The task is to pick, from 14 crystals that contain selenium, the one whose band gap is 2.707 eV within 0.100 eV. We work through the candidates one by one, using HSE03 in VASP 6.6.1. The structures used here were relaxed beforehand with LDA, another method.

For every candidate, the mean atomic mass is already known. The table lists it.

```
candidate      structure  mean atomic mass (u)
Cd3HgTe3Se           R3m                   125
MnSe2               Pa-3                    71
GeSeS                 Pc                    61
Sn2TeSe           P4/mmm                   111
MgZn4CdSe6          P3m1                    73
Mg5CdSe6            P3m1                    59
GeSeS         I2_12_12_1                    61
Pb2TeSe             R-3m                   155
Mg4ZnCdSe6          P3m1                    62
SnPbTeSe           I-4m2                   133
PbSe           rock salt                   143
GeSeS                 Cc                    61
Zn5CdSe6            P3m1                    76
Cd6Hg2Te6SeS         R3m                   122
```

Earlier results tell us something helpful about crystals that contain selenium: those with a higher mean atomic mass mostly have a smaller band gap. We let this guide the search.

First up is PbSe, for which we obtain 0.434 eV. To bring the value up toward the target, we try Mg4ZnCdSe6, with a lower mean atomic mass of 62 u. The result is 2.496 eV. Too low. The next candidate should have a lower mean atomic mass, so we take Mg5CdSe6, at 59 u, and get 2.747 eV. We are now close enough to the target of 2.707 eV, and this crystal is the one we wanted.